**Which of the crystals of two elements has the wanted elastic constant C11**

This entry searches 10 crystals of two elements for an elastic constant C11 of 242 GPa, within 8 GPa. Each candidate is calculated in turn with PBEsol in VASP.

The volumes per atom of the candidates come from earlier calculations. They are as follows.

```
candidate,structure,volume per atom (Å³)
Pt2Si,P-62m,14.37
AlAg,WC type,16.17
Ga3Ag2,P-3m1,18.28
AlAs,Pa-3,20.95
ZnSe,P4_2/mnm,23.64
Ta3Be2,P4/mbm,13.83
ZnSe,zinc blende,22.40
HgH2,rutile,14.57
InMo3,Fm-3m,16.39
SrS,rock salt,26.70
```

For crystals of two elements, the elastic constant C11 mostly falls as the volume per atom rises. Earlier results show this. The choice of the next candidate follows it.

The first run is for Pt2Si. Its elastic constant C11 is 281 GPa. The result is above the target. The next candidate should have a larger volume per atom. InMo3, at 16.39 Å³, gives 237 GPa. The search ends with this crystal, after two runs. Its result is within the tolerance.